Search among crystals of space group Imm2 that contain phosphorus for a given longitudinal speed of sound

One candidate at a time, the longitudinal speed of sound of 15 crystals of space group Imm2 that contain phosphorus is calculated with MACE-MPA-0 in MACE until one lies within 0.100 km/s of 4.729 km/s.

Listed below is the volume per atom of every candidate, as obtained in earlier calculations.

| candidate | volume per atom (Å³) |
|---|---|
| Ga5As3P2 | 22.456 |
| TaNbP2 | 15.485 |
| Ta3As2P | 16.805 |
| TiNbP2 | 15.271 |
| AlGa4As4P | 22.994 |
| Al4InAs2P3 | 22.735 |
| Ga7AsP6 | 21.248 |
| Al3As2P | 22.423 |
| B3SbAsP | 14.531 |
| Al2In3P5 | 24.083 |
| HfVP2 | 15.595 |
| Al3AsP2 | 21.497 |
| Ga2B3P5 | 14.610 |
| GaIn4AsP4 | 26.047 |
| In2BAsP2 | 22.013 |

Earlier results for crystals of space group Imm2 that contain phosphorus show that those with a larger volume per atom mostly have a lower longitudinal speed of sound, and this guides the choice. A first calculation, for TiNbP2, yields a longitudinal speed of sound of 7.509 km/s. Too high. Next comes GaIn4AsP4, whose volume per atom is larger, at 26.047 Å³, and its result is 4.721 km/s. With this result, the crystal sought has been found.